### Picking a crystal by elastic constant C11 from among crystals of two elements

Which of these 12 crystals of two elements has an elastic constant C11 of 138.6 GPa? We accept anything within 10.0 GPa and check candidates one by one with BLYP calculations in VASP. Earlier calculations give us the mean nearest-neighbour distance of every candidate, as listed here:

| candidate | structure | mean nearest-neighbour distance (Å) |
|---|---|---|
| AlSb | wurtzite | 2.7389 |
| BP | wurtzite | 1.9837 |
| MoB2 | P6/mmm | 1.9854 |
| LuB6 | Pm-3m | 1.8266 |
| NbAl | P4/mmm | 2.8647 |
| YB6 | Pm-3m | 1.8384 |
| YSe | rock salt | 2.9368 |
| LaB6 | Pm-3m | 1.8751 |
| TiAl | P4/mmm | 2.8479 |
| GaP | wurtzite | 2.4228 |
| InP | wurtzite | 2.6275 |
| AlP | wurtzite | 2.4066 |

For crystals of two elements, earlier results suggest that a larger mean nearest-neighbour distance mostly goes with a lower elastic constant C11. That tells us which candidate to try. Our first choice is YB6, and we get 436.1 GPa. Too high. AlSb, whose mean nearest-neighbour distance is 2.7389 Å, is larger in mean nearest-neighbour distance and gives 84.3 GPa. From the last two results, a straight line says we need a mean nearest-neighbour distance of roughly 2.5999 Å. Among the remaining crystals, InP is nearest with 2.6275 Å. Its result is 91.7 GPa. If we draw a straight line through the last two points, the target sits near a mean nearest-neighbour distance of 1.9215 Å. The nearest remaining candidate is LaB6, at 1.8751 Å, which gives 445.1 GPa. A straight line through the two latest results crosses the target at a mean nearest-neighbour distance of about 2.5276 Å. So we pick GaP, with 2.4228 Å, and get 135.9 GPa. That settles it: this is the crystal we were looking for, found after five runs.